# The biaxial strain in the (001) plane that gives SnSiO4 (Cmmm) a chosen static permittivity

The question here is at which biaxial strain in the (001) plane the static permittivity of SnSiO4 (Cmmm) reaches 12.60, within 0.04. It is answered with r2SCAN calculations in the unnamed code. For this question the available runs cover -3, -2, -1 and 0 % only.

The opening run is made at 0 % and comes out at 12.52. The opening run sat at the end of the available range and fell short of the target. Only one direction is left to try, so -1 % follows, with a result of 12.61. With this the result falls inside the tolerance, so no further runs are needed.